Task: among 12 crystals that contain sulfur, locate one whose longitudinal speed of sound lies within 0.100 km/s of 5.873 km/s. Each candidate gets its own PBEsol calculation in GPAW 26.7.0.

Earlier calculations supply the volume per atom of the candidates. They appear in the following table.

```
candidate     structure  volume per atom (Å³)
AlGaS3             C2/m                 19.14
Ge2SeS             R-3m                 20.18
Be3CdSe3S           R3m                 18.78
ZnSiCS              R3m                 13.86
VS               I4_1md                 12.86
ZnS           rock salt                 15.78
CaS           rock salt                 22.44
Zn2Cd2Se3S           Pm                 24.26
CdS         zinc blende                 24.60
YS            rock salt                 20.27
Cd3SnS4           Pm-3m                 20.41
BaHfS3           I4/mcm                 23.91
```

The choice follows a trend from earlier results: in crystals that contain sulfur, the volume per atom and longitudinal speed of sound mostly move in opposite directions, so a larger volume per atom points to a lower longitudinal speed of sound.

We start with BaHfS3 and get 4.766 km/s.

We need a higher value and turn to YS, with a smaller volume per atom of 20.27 Å³. It returns 5.881 km/s.

This crystal is the one the search looks for, so it stops here.